**Screening crystals of two elements by minimum direct gap**

Here the target is a minimum direct gap of 5.82 eV, within 0.10 eV. There are 14 crystals of two elements to choose from. We work through them one at a time with PBE+D3(BJ) in CP2K 2026.2. Structural relaxation was done first, with r2SCAN, not with the method used for the values here.

The mean atomic mass of each candidate is known in advance. Here it is.

| candidate | mean atomic mass (u) |
|---|---|
| K2O (antifluorite) | 31.40 |
| CsI3 (Pnma) | 128.40 |
| InCl3 (R-3c) | 55.29 |
| Cs2Te3 (Cmc2_1) | 129.72 |
| InBr3 (R-3c) | 88.63 |
| Mg3As2 (P4_2/nmc) | 44.55 |
| Na3Sb (P6_3/mmc) | 47.68 |
| SiO2 (P6_222) | 20.03 |
| SiC (P6_3mc) | 20.05 |
| SiC (wurtzite) | 20.05 |
| CaH2 (rutile) | 14.03 |
| InF3 (R-3c) | 42.95 |
| BaH2 (P6_3/mmc) | 46.45 |
| BaH2 (rutile) | 46.45 |

We use a rule from earlier results for crystals of two elements. A higher mean atomic mass usually comes with a smaller minimum direct gap. This guides the choice. Start with Na3Sb. The calculated minimum direct gap is 0.48 eV. This is below the target. Next comes SiO2, whose mean atomic mass is lower: 20.03 u. It gives 5.88 eV. So this crystal is the one sought. We stop here.